### Tuning the band gap of FeS2 (Pnnm) by biaxial strain in the (001) plane

Calculations with WC in FLEUR MaX-R8.1 serve to establish the biaxial strain in the (001) plane at which FeS2 (Pnnm) attains a band gap of 0.71 eV, within 0.02 eV. Before these calculations, all structures were relaxed with PBE. The available runs are restricted to the settings -1.5, 0, +1.5 and +3 %.

The first run, at 0 %, gives 0.82 eV. The value is too high, but one run alone does not indicate the direction of change, so a second run follows at +3 %, giving 0.58 eV. A straight line through the last two runs reaches the target at about +1.4 %. The nearest available setting is +1.5 %, which gives 0.70 eV. With this result the target of 0.71 eV is met within the tolerance, and the search ends.